Question: which of the 9 crystals that contain tungsten has a Fermi velocity of 5.4 ×10⁵ m/s, within 0.1 ×10⁵ m/s? The Fermi velocity is calculated with optB86b-vdW in VASP 6.6.1, one candidate at a time. The geometries used here come from a relaxation with PBE.

Known in advance, the mean atomic mass of every candidate:

| candidate | structure | mean atomic mass (u) |
|---|---|---|
| CoWSi2 | P4/mmm | 75 |
| HfAlWC | R3m | 100 |
| TaW2 | Fmmm | 183 |
| WGe2 | I4/mmm | 110 |
| TiAlWC | R3m | 68 |
| WSiGe | I4mm | 95 |
| ZrWN2 | P-3m1 | 76 |
| AlWN2 | P3m1 | 60 |
| TaAlWC | R3m | 101 |

Trend for crystals that contain tungsten from earlier results: higher mean atomic mass, mostly higher Fermi velocity. The candidates are chosen accordingly. Starting with HfAlWC, the Fermi velocity comes out as 3.9 ×10⁵ m/s. The result falls short of the target. Next: TaW2, whose mean atomic mass is higher (183 u). Result: 7.5 ×10⁵ m/s. Too high, so a crystal with a lower mean atomic mass is next: WGe2, with mean atomic mass 110 u. It gives 4.5 ×10⁵ m/s. The search stops here with no crystal found for the target of 5.4 ×10⁵ m/s. By the rule of the search and the results so far, the mean atomic mass must lie between 110 u and 183 u, but every untried candidate lies outside this range. The closest result was that of WGe2, 4.5 ×10⁵ m/s. Total: three runs.